Share of Au replaced by Ga needed for a given lattice parameter a in AuSn (NiAs type)

We search for the share of Au replaced by Ga that brings the lattice parameter a of AuSn (NiAs type) to 4.450 Å. The tolerance is 0.006 Å. All runs use PBEsol in the unnamed plane-wave code. We can run at 0, 6.25, 12.5 and 25 %. No other settings are possible.

A run at 6.25 % comes first. It gives 4.361 Å. The value is too low. With one point the direction is unclear. At 0 %, the second run gives 4.336 Å. By a linear estimate, the target lies at about 28.5 %. The next run is at 25 %, the nearest available setting. It yields 4.452 Å. This falls within the tolerance of the target value, 4.450 Å. The search ends after three runs.

The following table collects every run, in order of execution.

\begin{tabular}{lr}
\hline
share replaced (\%) & a (Å) \\
\hline
6.25 & 4.361 \\
0 & 4.336 \\
25 & 4.452 \\
\hline
\end{tabular}